# The pressure at which Zr (bcc) reaches a given lattice parameter a

The runs below search for the pressure that gives Zr (bcc) a lattice parameter a of 3.5743 Å, allowing 0.0010 Å either way. They were done with r2SCAN in GPAW 26.7.0. Calculations exist at 0, 0.5, 1 and 1.5 GPa. Settings in between were not run.

At 1 GPa, the first calculation gives 3.5617 Å. Because pressure usually shortens the lattice parameters, a value that is too low tells us which side to search next. The next setting is 0.5 GPa, with a result of 3.5683 Å.

Following a straight line through the two most recent runs, the target would be met at roughly 0.05 GPa. At 0 GPa, the nearest setting, the result is 3.5749 Å. That lies close enough to the target of 3.5743 Å, so no further runs are needed.

Below, the runs described in this section are gathered in one table, kept in the order in which they were made.

\begin{tabular}{lr}
\hline
pressure (GPa) & a (Å) \\
\hline
1 & 3.5617 \\
0.5 & 3.5683 \\
0 & 3.5749 \\
\hline
\end{tabular}